Among 11 crystals that contain indium, the aim was a Debye temperature of 311.26 K to within 20.00 K. Each candidate was calculated in turn with PBEsol in VASP. Earlier calculations had given the mean nearest-neighbour distance for every candidate, as listed below.

| candidate | mean nearest-neighbour distance (Å) |
|---|---|
| In3P2N (I-4m2) | 2.38 |
| In2NiCu2Au (P3m1) | 2.62 |
| InCuAu2 (P4/mmm) | 2.84 |
| ScAlIn2O6 (P4/mmm) | 2.03 |
| ScAl2InN4 (I-4) | 1.96 |
| Al3InSb2As2 (P-4m2) | 2.58 |
| GaIn2As3 (I-4m2) | 2.56 |
| Cr3InN (Pm-3m) | 2.10 |
| InAgTeSe (Pmm2) | 2.65 |
| In2Ni3Sb (P6/mmm) | 2.60 |
| AlIn2P3 (I-4m2) | 2.46 |

Among crystals that contain indium, earlier results had shown that the Debye temperature was mostly lower where the mean nearest-neighbour distance was larger. We used this to pick candidates.

For the first candidate, ScAlIn2O6, the Debye temperature came out as 464.05 K.

The result was above the target, so In3P2N came next, at a larger mean nearest-neighbour distance of 2.38 Å. It gave 302.08 K.

With this result the crystal was identified, and the search was complete.